The question is at which share of Au replaced by Ni the density of states near the Fermi level of AuSn (NiAs type) reaches 0.508 states/eV per atom, within 0.009 states/eV per atom. Calculations with PBEsol in the unnamed plane-wave code answer it. Runs are possible only at the following settings: 0, 16.7, 50, 83.3 and 100 %.

The first run is made at 16.7 %. It gives 0.383 states/eV per atom. This value is too low. One run does not show which way to go. A second run is therefore made at 0 %. It gives 0.333 states/eV per atom. The last two results define a straight line. It meets the target near 58 %. The next run is at 50 %, the nearest available setting, and gives 0.449 states/eV per atom. Drawing a straight line through the last two runs puts the target at about 75 %. The run is made at 83.3 %, as close as possible. It gives 0.478 states/eV per atom. Moving on in the same direction, the next run is at 100 %. The result is 0.509 states/eV per atom. The tolerance is met. The search concludes with five runs in total. By interpolation, the setting for exactly 0.508 states/eV per atom is about 99.5 %.